## Screening crystals of space group Pm by shear modulus

The aim is to find, among 13 crystals of space group Pm, a crystal whose shear modulus is 147 GPa within 5 GPa. We use PET-OMat-S in UPET and calculate one candidate at a time. The table below lists the formation energy of each candidate, taken from earlier calculations.

| candidate | formation energy (eV/atom) |
|---|---|
| TiAlGa2P4 | −0.422 |
| Si3Ge2PbC2 | 0.269 |
| Hf2Nb2CN3 | −1.294 |
| ZrTi2WSi4 | −0.595 |
| Ta3CrCN3 | −0.849 |
| Au3Pd3Sn2 | −0.293 |
| Zn2Cd2Hg2Se3S3 | −0.485 |
| In3BP4 | −0.042 |
| Zr3TiAl3Si | −0.449 |
| Co6NiPd | 0.049 |
| Ti2PdPtGe4 | −0.435 |
| Zr2PtWSi4 | −0.542 |
| Ta5Nb2WC6 | −0.473 |

In earlier results for crystals of space group Pm, a higher formation energy usually came with a lower shear modulus. The search makes use of this.

The first candidate is TiAlGa2P4, and its shear modulus comes out as 28 GPa. Too low, so we pick a lower formation energy. For Hf2Nb2CN3, with −1.294 eV/atom, we get 147 GPa. This is the crystal we were after, which ends the search after two runs.